To find the biaxial strain in the (100) plane at which GeSnSe2 (Cmc2_1) has a band gap of 0.62 eV (within 0.01 eV), I did a series of GLLB-SC runs with GPAW 26.7.0. The crystal structures themselves come from an earlier relaxation with rev-vdW-DF2. We can run at 0, +0.8, +1.6 and +2.4 %, but not at anything in between or beyond those.

I started at +2.4 %, which gave 0.67 eV. The first run used a setting at one end of the range, and its result was too high. That leaves only the settings on one side, so I tried +1.6 % next, which gave 0.62 eV. That falls within the tolerance, so no further runs were needed.